### Finding a crystal with a given lattice parameter b among crystals of space group Pm that contain tin

This record follows a search through 14 crystals of space group Pm that contain tin for a lattice parameter b of 4.326 Å, within 0.020 Å. Each candidate is calculated in turn with GFN1-xTB, using tblite. Each candidate's mean atomic mass is known in advance and appears in the table below.

| candidate | mean atomic mass (u) |
|---|---|
| Si10GeSn4C | 52.52 |
| Si5Sn2C | 48.73 |
| Ge8Sn3C | 79.10 |
| Si5Ge3SnC3 | 42.75 |
| SiGe2Sn | 73.01 |
| GeSn | 95.67 |
| Ge5Sn3 | 89.91 |
| Si5Sn | 43.19 |
| Si5Ge5SnC | 52.86 |
| Si7SnC8 | 25.71 |
| Si3Ge12Sn | 67.16 |
| Si4Ge3Sn | 56.12 |
| Ge11Sn5 | 87.03 |
| Si3GeSn4 | 78.97 |

In earlier results for crystals of space group Pm that contain tin, the lattice parameter b was mostly larger when the mean atomic mass was higher. The next candidate is chosen with this in mind.

The search begins with Si5Ge5SnC, and the result is 3.894 Å.

Too low. Moving to a higher mean atomic mass, the search takes Ge8Sn3C, at 79.10 u, which returns 4.042 Å.

The value lies below the target. The next candidate, GeSn, has a higher mean atomic mass of 95.67 u and yields 4.339 Å.

This crystal is the one the search was for. It took three runs to find it.